For AlGaO3 (C2/m), we vary the biaxial strain in the (001) plane and calculate the mean nearest-neighbour distance with PET-MAD-S 1.6 in UPET until it meets 1.787 Å, within 0.001 Å. Only the settings -3, -2, -1 and 0 % are available for runs.

At 0 %, the first calculation yields 1.802 Å. Because stretching a crystal usually moves its atoms apart, a result that is too high points to -1 % as the next setting. That run gives 1.799 Å. The direction is right, the step too small. A run further on, at -3 %, yields 1.787 Å. That is within the tolerance, which ends the search after three runs.

All runs described above appear in the table below, in the order in which they ran.

```
strain (%)	mean nearest-neighbour distance (Å)
0	1.802
-1	1.799
-3	1.787
```